## Finding a crystal with a given density of states near the Fermi level among crystals of space group P3m1

To find which of 11 crystals of space group P3m1 reaches a density of states near the Fermi level of 0.527 states/eV per atom within 0.010 states/eV per atom, candidates are calculated in turn with TPSS in VASP 6.6.1. The calculations start from structures that had previously been relaxed with rev-vdW-DF2.

Each candidate's mean atomic mass, which is already available, is given in the table below.

<table>
<tr><th>candidate</th><th>mean atomic mass (u)</th></tr>
<tr><td>Si3Ge2PbC2</td><td>57.6</td></tr>
<tr><td>ReSnS4</td><td>72.2</td></tr>
<tr><td>HfSi3Ge2C2</td><td>54.0</td></tr>
<tr><td>VSnSe3S</td><td>73.1</td></tr>
<tr><td>Si3Ge2SnC2</td><td>46.5</td></tr>
<tr><td>NbWSe2S2</td><td>83.1</td></tr>
<tr><td>ReSnTe4</td><td>135.9</td></tr>
<tr><td>PtReSe4</td><td>116.2</td></tr>
<tr><td>GaGe2SbTe5</td><td>108.3</td></tr>
<tr><td>TaMoTe2Se2</td><td>115.0</td></tr>
<tr><td>Lu2AlAuSe5</td><td>107.6</td></tr>
</table>

Earlier results for crystals of space group P3m1 show that those with a higher mean atomic mass mostly have a higher density of states near the Fermi level. This trend guides the choice of the next candidate.

For Lu2AlAuSe5, the first candidate, the result is 0.152 states/eV per atom.

The result lies below the target, so the next choice is ReSnTe4, with a higher mean atomic mass of 135.9 u. This gives 0.830 states/eV per atom.

Joining the last two results with a straight line points to a mean atomic mass of about 123.3 u. Among those still untried, PtReSe4 (116.2 u) is nearest, and its result is 0.526 states/eV per atom.

That value is close enough to the target of 0.527 states/eV per atom, so this crystal is the one sought.